# Adjusting biaxial strain in the (001) plane to reach a target band gap for Li4Nb4SO7 (Cm)

Goal: a band gap of 1.51 eV for Li4Nb4SO7 (Cm), within 0.01 eV, by adjusting the biaxial strain in the (001) plane. All runs use r2SCAN in VASP. Only the following settings can be used for a run: 0, +0.75, +1.5 and +2.25 %.

Starting at 0 %, I get 1.61 eV.

Because the first run, at the end of the range, gave a value that was too high, I could only move in one direction. I chose +0.75 % and obtained 1.59 eV.

The last step went the right way but not far enough, so I run further on at +2.25 %. It gives 1.51 eV.

This result is close enough to the target of 1.51 eV, and I end the search after three runs.